Finding the biaxial strain in the (0001) plane that sets the Fermi velocity of HfMoN2 (P-3m1)

We seek the biaxial strain in the (0001) plane that brings the Fermi velocity of HfMoN2 (P-3m1) to 3.978 ×10⁵ m/s. The tolerance is 0.010 ×10⁵ m/s. Calculations use PBEsol in SIESTA. All geometries had been optimized with LDA before this work. Calculations are available only at -1, 0, +1 and +2 %.

Run one uses 0 % and gives 3.946 ×10⁵ m/s.
This is too low. One run does not show which way to go. A second run at +2 % gives 3.777 ×10⁵ m/s.
The direction was wrong. So we turn back and run at -1 %. It gives 3.979 ×10⁵ m/s.
This value is close enough to 3.978 ×10⁵ m/s. The search is complete after three runs.
An interpolation between the runs places exactly 3.978 ×10⁵ m/s at about -0.97 %.